# Searching crystals that contain germanium for a chosen minimum direct gap

Our target is a minimum direct gap of 2.65 eV, with a tolerance of 0.10 eV, somewhere among 10 crystals that contain germanium. We calculate the candidates one by one with r2SCAN+rVV10 in the unnamed code. For each candidate, the volume per atom is already available from earlier calculations. The values are as follows.

| candidate | structure | volume per atom (Å³) |
|---|---|---|
| Sc2Ge2Te5 | P-3m1 | 28.5 |
| Ga2GeSb2Se7 | P3m1 | 24.0 |
| Sc2GeSe4 | R3m | 24.5 |
| GeBiSb3Te7 | P3m1 | 32.1 |
| Ge3N4 | P6_3/m | 12.3 |
| Si3Ge3N8 | Cc | 11.3 |
| In2Ge2O5 | P-3m1 | 13.3 |
| Ge3SnTe2Se2 | Pm | 27.0 |
| GeTe | R3m | 27.1 |
| GeO2 | C222_1 | 15.6 |

To choose the next candidate, the workflow relies on earlier results for crystals that contain germanium: in these, a larger volume per atom mostly comes with a smaller minimum direct gap. For the first candidate, In2Ge2O5, the calculation gives 0.64 eV. Too low, so we choose a smaller volume per atom. The next candidate is Si3Ge3N8 (11.3 Å³), which gives 4.15 eV. The linear estimate from the last two results is a volume per atom of about 12.2 Å³. We take Ge3N4, the nearest candidate left with 12.3 Å³, and obtain 2.69 eV. This is the crystal the search was looking for.